Using PBEsol in VASP, candidates from 11 crystals of space group C222_1 that contain phosphorus are calculated one after another to find a band gap of 0.90 eV, within 0.20 eV. The table below lists the formation energy for each candidate, taken from earlier calculations.

| candidate | formation energy (eV/atom) |
|---|---|
| Ga2InP3 | -0.324 |
| Al2BP3 | -0.389 |
| In3As2P | -0.195 |
| AlGaInP3 | -0.376 |
| AlPO4 | -2.728 |
| AlGa2AsP2 | -0.416 |
| LaP3O9 | -2.629 |
| Al3SbAsP | -0.331 |
| Ga2CuPSeS | -0.481 |
| Al3AsP2 | -0.524 |
| AlGaInSb2P | -0.158 |

In earlier results for crystals of space group C222_1 that contain phosphorus, the band gap is mostly smaller where the formation energy is higher. This is used to choose the next candidate.

A first calculation, for Al3AsP2, yields a band gap of 1.37 eV. This is too high, so a crystal with a higher formation energy is next: Al3SbAsP, with -0.331 eV/atom. It gives 0.98 eV. With this result, the crystal sought has been found.